## A search of crystals that contain potassium for a specified effective electron mass

From 14 crystals that contain potassium, a crystal is to be identified whose effective electron mass is 1.11 mₑ, within 0.09 mₑ. The effective electron mass is obtained one candidate at a time from PBE calculations in the unnamed plane-wave code.

The minimum direct gap of each candidate is known from earlier calculations and is listed below.

```
candidate                 minimum direct gap (eV)
K2Na2H4SeS3 (Cm)                              2.8
KLaTi2O6 (Fm-3m)                              1.8
KTaO3 (cubic perovskite)                      2.8
KNaH2S2 (Pm)                                  2.9
KLaHf2O6 (Fm-3m)                              2.6
K2Na2GeSe4 (Fddd)                             1.5
K4GeCS6 (P-62m)                               1.9
K2Cd2I3Cl3 (P-4m2)                            1.2
K2PtC2 (P-3m1)                                1.0
K2TaSbO6 (P4/mmm)                             1.1
KTaS3 (R3c)                                   0.8
K2HgSiSe4 (I-4)                               1.5
K3PSe2S2 (Fmm2)                               2.1
KScF4 (I-4m2)                                 6.1
```

Earlier results for crystals that contain potassium show that those with a larger minimum direct gap mostly have a larger effective electron mass. This guides the choice of candidates. The first crystal calculated is K2TaSbO6, with a result of 0.22 mₑ. As the value falls short of the target, the next candidate should have a larger minimum direct gap. This is K4GeCS6, at 1.9 eV, which gives 1.14 mₑ. As this agrees with the target value of 1.11 mₑ within the tolerance, this crystal is the one sought.